Search over biaxial strain in the (001) plane for a target maximum zone-centre phonon frequency without LO shift of SiGeO4 (I4_1md)

The question addressed is at which biaxial strain in the (001) plane the maximum zone-centre phonon frequency without LO shift of SiGeO4 (I4_1md) reaches 943.30 cm⁻¹, within 6.00 cm⁻¹. This is answered by PBEsol calculations in the unnamed code. For this question, results can be obtained at -3, -1.5, 0, +1.5 and +3 % only.

A first run was made at -1.5 %, giving 908.60 cm⁻¹. A second run at +1.5 % was needed, because the value was too low and one run alone gives no direction. It yielded 850.57 cm⁻¹. The linear estimate based on the last two runs is about -3.3 %. Since -3 % is the nearest available setting, it was chosen, giving 941.07 cm⁻¹. The tolerance is met, so the search is ended here.